Question: which of these 12 crystals of space group C222 that contain oxygen reaches a density of 4.26 g/cm³, within 0.20 g/cm³? I answer it by calculating candidates one by one with MACE-MPA-0 in MACE 0.3.16. Known in advance is the mean atomic mass of each candidate, as follows.

```
candidate	mean atomic mass (u)
Si3Sn9O16	50.31
Zr2HfTiO8	44.73
Ti2NbVO8	30.63
Ge2CO6	28.14
Ti2CO6	22.64
Hf2GeO6	58.40
ZrGe3O8	36.43
ZrHf2NbO8	55.76
ZrHfMo2O8	49.13
Ti2SnO6	34.49
ZrHf2TiO8	52.01
Hf2TiGeO8	50.46
```

Among crystals of space group C222 that contain oxygen, a higher mean atomic mass has mostly gone with a higher density in earlier results, and this guides my choice. My first choice is ZrHf2NbO8, which gives 6.52 g/cm³. Too high. I move to a lower mean atomic mass and choose ZrGe3O8 (36.43 u), which gives 5.10 g/cm³. A straight line through the last two results puts the target at a mean atomic mass of about 25.00 u. Of the crystals left, Ti2CO6 comes nearest (22.64 u), and it gives 2.48 g/cm³. Linear estimate: a mean atomic mass of about 32.01 u. Among the remaining crystals Ti2NbVO8 is closest, with 30.63 u, and I find 4.11 g/cm³. This crystal meets the requirement, and the search ends.